One candidate at a time, PBEsol runs in VASP look for a crystal among 10 crystals that contain phosphorus with a longitudinal speed of sound of 5.38 km/s, within 0.07 km/s.

Earlier calculations already provide the volumes per atom of the candidates, shown here:

| candidate | structure | volume per atom (Å³) |
|---|---|---|
| Ga2In3P5 | I-4m2 | 23.180 |
| Al4SbP3 | P-43m | 22.448 |
| CaPd2P2 | Fmmm | 16.304 |
| KMgP | P4/nmm | 24.517 |
| LiRuP | P-62m | 12.358 |
| Al2Ga2P3Cl3 | C2 | 19.893 |
| In4AsP3 | I-42m | 26.078 |
| BPO4 | I-4 | 10.693 |
| Nb2V2Si4As3P | I4mm | 14.695 |
| BaNbPO2 | P4/mmm | 16.909 |

Among crystals that contain phosphorus, those whose volume per atom is larger have mostly shown a lower longitudinal speed of sound in earlier results. The search uses this as a guide. The first candidate, LiRuP, gives 6.45 km/s. To come down, the next choice is Al2Ga2P3Cl3, whose volume per atom of 19.893 Å³ is larger. It gives 5.58 km/s. The linear estimate from the last two results is a volume per atom of about 21.625 Å³. The closest remaining candidate is Al4SbP3, at 22.448 Å³: 6.59 km/s. Against the rule of thumb, Al4SbP3 lands further from the target. The volume per atom alone does not decide the result, and the search continues. To come down, the next choice is In4AsP3, whose volume per atom of 26.078 Å³ is larger. It gives 4.58 km/s. Linear estimate: a volume per atom of about 24.633 Å³. Nearest remaining candidate KMgP (24.517 Å³), result 5.36 km/s. The result meets the target of 5.38 km/s, which ends the search with this crystal.